Which of the 15 crystals that contain sodium has a bulk modulus within 3.0 GPa of 47.2 GPa? I calculated the candidates in turn with PET-OMat-S, using UPET.

For each candidate, the mean nearest-neighbour distance from earlier calculations is as follows.

\begin{tabular}{lr}
\hline
candidate & mean nearest-neighbour distance (Å) \\
\hline
NaSbSeS (R3m) & 2.86 \\
K3Na3Cu6As4 (Cm) & 2.71 \\
Na6MnO4 (P6\_3mc) & 2.22 \\
NaTiAs (P4/nmm) & 2.77 \\
Na2TaO3 (C2/m) & 2.12 \\
NaPt2 (cubic Laves) & 2.83 \\
NaCrMoS4 (P2/m) & 2.47 \\
Na3In (Fm-3m) & 3.40 \\
Na6SbPTe8 (Amm2) & 2.87 \\
NaZnH3 (cubic perovskite) & 2.00 \\
NaNi4Sb12 (Im-3) & 2.65 \\
NaAgCl2 (R-3m) & 2.82 \\
NaTaH3O (P-1) & 1.95 \\
KNaSi7 (P3m1) & 2.65 \\
NaBiPI (R3m) & 2.96 \\
\hline
\end{tabular}

Among crystals that contain sodium, a larger mean nearest-neighbour distance has generally gone together with a lower bulk modulus in earlier results. The selection here is guided accordingly. For the first candidate, Na3In, the bulk modulus comes out as 13.3 GPa. Too low, so NaBiPI was next, as its mean nearest-neighbour distance of 2.96 Å is smaller. The result was 29.1 GPa. A linear estimate from the last two points places the target near a mean nearest-neighbour distance of 2.46 Å. The closest remaining candidate is NaCrMoS4, at 2.47 Å, which yielded 35.2 GPa. That is too low, so the next candidate should have a smaller mean nearest-neighbour distance: Na6MnO4, at 2.22 Å. It gave 49.3 GPa. This crystal is therefore the one that was sought.